## Search over biaxial strain in the (001) plane for a wanted density of Al2GeSe (I-42d)

Calculations with LDA in GPAW 26.7.0 were used to find the biaxial strain in the (001) plane at which Al2GeSe (I-42d) has a density of 3.624 g/cm³, within 0.005 g/cm³. Only 0, +1, +2 and +3 % are available as settings for these runs.

At 0 %, the first run gave 3.690 g/cm³.

It is known that stretching a crystal usually lowers its density. With the current value too high, the search was therefore moved to +2 %, where 3.621 g/cm³ was found.

This lies within the tolerance, and the search was stopped after two runs.